Using VASP with PBEsol, runs at several values of the biaxial strain in the (001) plane are made until the maximum atomic spin moment of FeNiN (P4/mmm) is within 0.01 μB of 2.12 μB. Runs are available only at the following settings: 0, +0.5, +1 and +1.5 %.

The search starts at 0 %, which gives 2.10 μB.

Since the first value, taken at one end of the available settings, was too low, the remaining candidates all lie on a single side. Next comes +0.5 %, and it gives 2.12 μB.

This result is close enough to the target of 2.12 μB, and the search stops after two runs.